Finding the right biaxial strain in the (001) plane for a chosen density in InP (zinc blende)

We look for the biaxial strain in the (001) plane that gives InP (zinc blende) a density of 4.59 g/cm³, within 0.01 g/cm³. Each run is a GFN1-xTB calculation in tblite 0.8.0. Runs were possible at a fixed set of settings only. These were -3, -1.5, 0, +1.5 and +3 %.

The first run is at 0 %. It gives 4.54 g/cm³. It is known that stretching a crystal usually lowers its density. With the value too low, the search turns to -3 %. The result there is 4.65 g/cm³. A straight line through the last two runs hits the target at about -1.4 %. The nearest available setting is -1.5 %. It gives 4.59 g/cm³. The target is reached, and the search ends after three runs.